This search covers 13 crystals that contain phosphorus and looks for a formation energy of −0.183 eV/atom within 0.010 eV/atom, using PBEsol+D3(BJ) as implemented in SIESTA for one candidate after another.

Before starting, it helps to have the mean nearest-neighbour distance of each candidate at hand. These values come from earlier calculations:

```
candidate,structure,mean nearest-neighbour distance (Å)
In3As2P,Imm2,2.5689
Ga3As2P,Imm2,2.3826
GaIn3P4,P-43m,2.4368
In4SbAs2P,Amm2,2.6075
In2PBr,Pmn2_1,2.6383
Zn2PBr,P3m1,2.3547
Ga4Sb2AsP,Pm,2.4469
Zn6P3BrCl2,P31m,2.3358
MgSiP2,I-42d,2.3151
AlIn5P6,P3m1,2.4884
In4Sb2AsP,Pm,2.6300
Ga4SbAsP2,R3m,2.3989
Ga3P2N,P3m1,2.1521
```

A useful guide for crystals that contain phosphorus: in earlier results, a larger mean nearest-neighbour distance mostly came with a higher formation energy. We choose candidates with this in mind.

The first candidate is Ga3P2N. Its formation energy comes out as −0.285 eV/atom. The result is below the target. We move to a larger mean nearest-neighbour distance and pick MgSiP2 (2.3151 Å), which gives −0.369 eV/atom. The value for MgSiP2 moved the wrong way, which shows that the mean nearest-neighbour distance is not the whole story. We keep going. To bring the value up we choose a larger mean nearest-neighbour distance: In4Sb2AsP has 2.6300 Å and gives −0.054 eV/atom. The linear estimate says a mean nearest-neighbour distance of about 2.5010 Å. We pick AlIn5P6, whose mean nearest-neighbour distance of 2.4884 Å is the closest available, and obtain −0.183 eV/atom. This is close enough to the target of −0.183 eV/atom, and the search ends with this crystal after four runs.